Looking among 9 crystals that contain selenium for an effective hole mass of 0.104 mₑ within 0.020 mₑ. Effective hole mass is calculated for one candidate at a time, with LDA in Quantum ESPRESSO. Relaxation of the structures was done earlier, with PBE.

Each candidate already has a calculated band gap, listed below.

```
candidate  structure  band gap (eV)
ZnPbTeSe         R3m          0.798
ZnCdSeS         Pmm2          0.606
Ge5Te3SeS         Cm          0.534
TaBiSe4       I4_1/a          0.439
Li4SeS          R-3m          2.822
TaCu3SeS3        R3m          1.750
Zn4TeSe3       P-43m          0.705
Pb2SeS          Pmm2          0.352
CaHgGeSe3        P-6          0.620
```

The choice is guided by earlier results for crystals that contain selenium: where the band gap is larger, the effective hole mass is mostly larger.

The first candidate, CaHgGeSe3, gives 0.771 mₑ.

This is too high, so a crystal with a smaller band gap is taken next: Pb2SeS, whose band gap is 0.352 eV. It gives 0.118 mₑ.

This crystal lies within tolerance of the target, and the search is complete.